This search looks for the biaxial strain in the (0001) plane that brings the mean nearest-neighbour distance of SnSeS (P3m1) to 2.623 Å within 0.002 Å. All runs use LDA in GPAW 26.7.0. Only the settings -1.5, -0.75, 0, +0.75 and +1.5 % were available for the runs.

A first run is made at 0 % and gives 2.614 Å.

It is known that stretching a crystal usually moves its atoms apart. With the current value too low, this points to +0.75 %, and the result there is 2.622 Å.

Here the target of 2.623 Å is met within the tolerance, after two runs in total.